Pressure needed for a target lattice parameter c in TiNb4C2N3 (R-3m)

The pressure giving TiNb4C2N3 (R-3m) a lattice parameter c of 37.568 Å (within 0.010 Å) is sought. Each run uses PET-OMAD-S in UPET. Runs are available only at 0, 2.5, 5 and 7.5 GPa.

First run at 2.5 GPa gives 37.765 Å. Because pressure usually shortens the lattice parameters, a value that is too high calls for a step toward 7.5 GPa. Run at 7.5 GPa: 37.572 Å. That meets the tolerance. No further runs needed.